This section determines the strain along [0001] under uniaxial stress at which the density of TiNi9Mo2 (R3m) reaches 8.849 g/cm³, within 0.005 g/cm³. The answer is obtained from EAM calculations in LAMMPS. The available runs are restricted to the settings -1, -0.5, 0, +0.5 and +1 %.

Starting at 0 %, the calculation returns 8.878 g/cm³. It is known that stretching a crystal usually lowers its density. With the present value too high, the appropriate next setting is +1 %, and it gives 8.826 g/cm³. A linear estimate from the last two runs places the target near +0.56 %. The closest setting available, +0.5 %, yields 8.852 g/cm³. The value is within the tolerance of the target, so the search stops here, after three runs in total.